We look for the pressure at which SiGeO4 (Fmmm) has a density of 2.43 g/cm³. A difference of 0.01 g/cm³ is allowed. The runs use MACE-MPA-0 in MACE. Only a fixed set of settings can be used. These are 0, 3, 6 and 12 GPa.

We begin with 0 GPa and obtain 2.31 g/cm³.

The last run gives a value that is too low. The next setting follows from the fact that pressure raises the density. It is 6 GPa, and it gives 2.43 g/cm³. This is close enough to 2.43 g/cm³. The search ends after two runs.